We now ask which of 11 films that contain tellurium has an ionisation energy of 4.633 eV, within 0.040 eV, calculating the ionisation energy for one candidate at a time with PBEsol in GPAW 26.7.0. Earlier calculations provide the mean nearest-neighbour distance for each of the candidates, and we collect these values in the table that follows.

```
candidate,crystal structure,film,mean nearest-neighbour distance (Å)
CdSiTeC(11-20),P3m1,7.7 Å,2.07
InMo3Te3(0001),P6_3/m,9.1 Å,2.74
Cd2HgTeS2(11-20),P3m1,6.4 Å,2.53
HgTe(11-20),wurtzite,4.6 Å,2.72
Zn2TeS(11-20),R3m,8.1 Å,2.36
HgZnTe2(11-20),R3m,8.9 Å,2.64
YCuTe2(11-20),P3m1,6.4 Å,2.65
GeSnTe2(11-20),C2/m,4.3 Å,2.80
Ge2TeSe(11-20),R3m,8.2 Å,2.64
SnPbTeSe(11-20),R3m,8.8 Å,2.84
SnPb2TeSe2(100),Imm2,8.7 Å,2.84
```

Our choice is guided by earlier results for films that contain tellurium, in which a larger mean nearest-neighbour distance mostly went along with a lower ionisation energy. Our first choice is HgZnTe2(11-20), for which we obtain 5.103 eV. This is too high, so a crystal with a larger mean nearest-neighbour distance is chosen next: SnPbTeSe(11-20), with a mean nearest-neighbour distance of 2.84 Å. It gives 4.609 eV. This crystal thus meets the target of 4.633 eV within the tolerance, and the search is complete after two runs.